# Pressure and the lattice parameter c of GaCuO2 (Cmc2_1)

The task is to find the pressure at which GaCuO2 (Cmc2_1) has a lattice parameter c of 9.4853 Å, within 0.0200 Å. The runs use PBEsol in Quantum ESPRESSO 7.5. The calculations can be done at 0, 2.5, 5, 7.5 and 10 GPa and at no other setting.

First run: 2.5 GPa, giving 9.6939 Å. Because pressure usually shortens the lattice parameters and the current value is too high, the next setting to try is 5 GPa. This yields 9.6036 Å.

From the last two runs, a straight line puts the target at about 8.3 GPa. At 7.5 GPa the value is 9.5221 Å. The value moved toward the target but did not reach it. A run further on, at 10 GPa, gives 9.4456 Å. Neighbouring settings 7.5 GPa and 10 GPa bracket the target 9.4853 Å. Both results miss the tolerance. So no available setting works. The nearest result belongs to 7.5 GPa: 9.5221 Å. Interpolating linearly gives about 8.7 GPa.